Screening crystals that contain antimony by transverse speed of sound

Among 11 crystals that contain antimony, which one reaches a transverse speed of sound of 2.37 km/s, within 0.05 km/s? Calculations with LDA in SIESTA go through them one at a time. Earlier calculations already give the volume per atom of each candidate:

| candidate | structure | volume per atom (Å³) |
|---|---|---|
| In4Sb3P | P-43m | 31.461 |
| Na3Sb | P6_3/mmc | 27.384 |
| GaInSb2 | P3m1 | 31.049 |
| Sn2SbI | P-6m2 | 32.315 |
| Hf4CoIr3Sb4 | P-43m | 19.453 |
| TaFeSb | half-Heusler | 16.710 |
| Cs2NbSbO6 | Fm-3m | 13.654 |
| Bi3Sb5 | R3m | 31.353 |
| GaAlSb2 | P-4m2 | 28.476 |
| Mg3Sb | Cu3Au type | 21.796 |
| GeSb2O6 | P-31m | 12.973 |

For crystals that contain antimony, earlier data suggest the volume per atom and the transverse speed of sound mostly move in opposite directions: a larger volume per atom usually means a lower transverse speed of sound. This steers the search.

Candidate one is Na3Sb, and it gives 2.24 km/s. Too low, so the next pick has a smaller volume per atom. That is Mg3Sb, at 21.796 Å³, and it comes out at 2.30 km/s. Using a linear estimate, a volume per atom of about 15.277 Å³ should hit the target. The best match left is TaFeSb, with 16.710 Å³, and its result is 2.91 km/s. A linear estimate from the last two results points to a volume per atom of about 21.212 Å³. The closest remaining candidate is Hf4CoIr3Sb4 (19.453 Å³), which gives 2.51 km/s. The search ends without a match. Based on the results so far and the rule guiding the search, the wanted crystal should have a volume per atom between 19.453 Å³ and 21.796 Å³, but none of the untried candidates falls in that range. The closest result was Mg3Sb's, at 2.30 km/s. This took four runs in total.